The question here is at which biaxial strain in the (001) plane the volume per atom of BaSrTi2O6 (Pmm2) reaches 12.711 Å³, to within 0.020 Å³. We answer it with r2SCAN calculations in the unnamed plane-wave code. The set of possible runs is fixed: -2.4, -1.2, 0, +1.2 and +2.4 %.

A first calculation at 0 % yields 12.443 Å³. As stretching a crystal usually gives it more volume, and the result so far is too low, +1.2 % is tried next. It yields 12.523 Å³. Right direction, not far enough: the next run goes on to +2.4 % and gives 12.709 Å³. That is within the tolerance, and the search is complete.